Among 14 crystals of three elements, the task is to find a crystal whose band gap is 5.574 eV to within 0.100 eV. The band gap is calculated with TASK, in VASP, candidate by candidate. Structures come from an earlier relaxation with HSE06.

The candidates are listed below with their mean atomic mass, which is already known.

```
candidate  structure  mean atomic mass (u)
NbAlO4      P2_12_12                    31
SiSn5N8           Pm                    52
CdHgS2        Pna2_1                    94
Li2CO3      P6_3/mcm                    12
KGaO2           R-3m                    35
GaSiO3         P-31m                    29
BaMg2As2       P-3m1                    67
Mg5CdO6        P-6m2                    27
Ba2GeO4       I4/mmm                    59
Si3Ge3N8          C2                    30
ScAuO2          R-3m                    68
ScAgO2          R-3m                    46
Li9BiSb2        Immm                    43
BiVO4       I4_1/amd                    54
```

Earlier results suggest that, within crystals of three elements, the band gap is mostly smaller where the mean atomic mass is higher. This informs the next choice.

The search starts with ScAuO2, which gives 2.778 eV. Below target. Next is GaSiO3, whose mean atomic mass is lower, at 29 u. It returns 5.606 eV. Close enough to 5.574 eV, so this crystal is the one looked for.